The task is to determine at which biaxial strain in the (001) plane the density of BaTiO3 (cubic perovskite) comes to 5.937 g/cm³ within 0.010 g/cm³. Each run is a rigid-ion Morse calculation in LAMMPS. The setting cannot be varied freely here, because results can be obtained at -2, -1, 0, +1 and +2 % and at no other values.

We begin at 0 % and obtain 6.039 g/cm³. So far the value is too high. Since stretching a crystal usually lowers its density, the next setting should lie on the side that corrects this, and we therefore try +1 %, which gives 5.986 g/cm³. The straight line through the two latest runs meets the target at about +1.9 %. Taking the nearest available setting, +2 %, we find 5.931 g/cm³. The result lies within the tolerance, and the search for 5.937 g/cm³ is complete after three runs.